### The pressure at which La4SeS3O4 (Cm) reaches a target lattice parameter b

At which pressure does the lattice parameter b of La4SeS3O4 (Cm) reach 13.220 Å, within 0.020 Å? r2SCAN calculations in VASP answer this. Runs are possible at 0, 2, 4 and 6 GPa, and at no other setting.

A first run at 0 GPa returns 13.342 Å. We know that pressure usually shortens the lattice parameters. With the current value too high, this points to 2 GPa, which yields 13.222 Å. We accept this result, since it falls within the tolerance around the target 13.220 Å. The search ends after two runs.